Matching a target work function within a set of films with (111) faces

Among 9 films with (111) faces, one with a work function of 4.20 eV ± 0.05 eV is sought. Each candidate is calculated in turn, using PBE in VASP. For each candidate, the mean nearest-neighbour distance is already available from earlier calculations. Values are listed below.

| candidate | crystal structure | film | mean nearest-neighbour distance (Å) |
|---|---|---|---|
| Sn(111) | fcc | 13.9 Å | 3.275 |
| NiSi2(111) | fluorite | 6.3 Å | 2.328 |
| CoSi2(111) | fluorite | 18.6 Å | 2.311 |
| Co5Rh2(111) | – | 14 Å, Rh at the surface | 2.485 |
| Co5Ni2(111) | – | 14 Å, Ni at the surface | 2.472 |
| Al2Pd(111) | antifluorite | 10.3 Å | 2.530 |
| In3Ag3Au2(111) | – | 10 Å, In at the surface | 2.928 |
| MnNi3(111) | Cu3Au type | 8.2 Å | 2.485 |
| Ni2Cu3(111) | – | 10 Å, Ni at the surface | 2.514 |

Earlier results for films with (111) faces show that those with a larger mean nearest-neighbour distance mostly have a smaller work function. This guides the choice of candidates.

1. First candidate: Ni2Cu3(111). Its work function is 5.13 eV.
2. A candidate with a larger mean nearest-neighbour distance should bring the value down. The next one is In3Ag3Au2(111), whose mean nearest-neighbour distance is 2.928 Å, and it gives 3.92 eV.
3. Below target. Al2Pd(111), whose mean nearest-neighbour distance is smaller at 2.530 Å, gives 4.18 eV.

With a target of 4.20 eV, this crystal meets the criterion, and no further crystals are needed.